Our target is a band gap of 2.285 eV for GaSbBr6 (single layer), with a tolerance of 0.005 eV. The quantity to vary is the biaxial strain in its plane. Calculations are done with PBE in VASP. The allowed settings are 0, +1.5, +3 and +6 %, and no others.

At 0 %, the calculation gives 2.182 eV. A first result below the target at the outermost setting leaves only one direction open. The search therefore turns to +3 % and finds 2.273 eV. The last step went the right way, but not far enough. We continue to +6 %. This gives 2.287 eV. This lies within the tolerance, so we are done. A finer estimate by interpolation puts exactly 2.285 eV at about +5.57 %.